### Dependence of the density of Na (bcc) on pressure

At what pressure does the density of Na (bcc) equal 1.43 g/cm³ to within 0.07 g/cm³? This is determined by PBE calculations in the unnamed code. Calculations are available only at the following settings: -1, 0, 0.9, 2.1, 4.5, 9, 15, 22.5 and 30 GPa.

The search begins at 0.9 GPa, where the value obtained is 1.14 g/cm³.
The setting 2.1 GPa is chosen next, since the value so far is too low and pressure raises the density. The calculation at 2.1 GPa gives 1.25 g/cm³.
Assuming a straight line through the last two results, the target lies near 4.06 GPa. The run is made at the closest available setting, 4.5 GPa, and gives 1.42 g/cm³.
The deviation from 1.43 g/cm³ is within the tolerance. The search is complete after three runs.